Calculations with GFN1-xTB in tblite are run on one candidate at a time to find which of 10 crystals of space group Pm has a mean nearest-neighbour distance of 2.445 Å, within 0.030 Å. The table gives the known mean atomic mass for every candidate.

```
candidate    mean atomic mass (u)
Ge11Sn5                        87
ZrSi4GeN8                      28
Si16Ge2SnPb                    46
In6AsP5                        77
TiSi4GeN8                      25
Ge5Sn2C                        77
Si5Ge2Sn                       51
HfSi4GeN8                      34
AlGa5SbAs5                     73
HfSi4PbN8                      44
```

The choice is guided by earlier results for crystals of space group Pm: where the mean atomic mass is higher, the mean nearest-neighbour distance is mostly larger too. Candidate one is TiSi4GeN8: 1.762 Å. Too low, so the search moves to a higher mean atomic mass and takes AlGa5SbAs5, with 73 u. The result is 2.479 Å. Too high, so the search moves to a lower mean atomic mass and takes Si5Ge2Sn, with 51 u. The result is 2.436 Å. The search ends with this crystal, which meets the target after three runs.